The task is to find the share of In replaced by Al at which GaIn5Te3Se3 (single layer) has a mean nearest-neighbour distance of 2.515 Å, within 0.003 Å. Calculations with r2SCAN, run in VASP, provide the answer. The available runs cover 0, 20, 60, 80 and 100 % and nothing in between.

A first run at 60 % returns 2.524 Å. That is too high, and a single run does not show which way to go, so a second run follows at 80 %. It gives 2.513 Å. With the target reached within the tolerance, no further runs are needed. In total the search took two runs. An interpolation between the runs places exactly 2.515 Å near 76.4 %.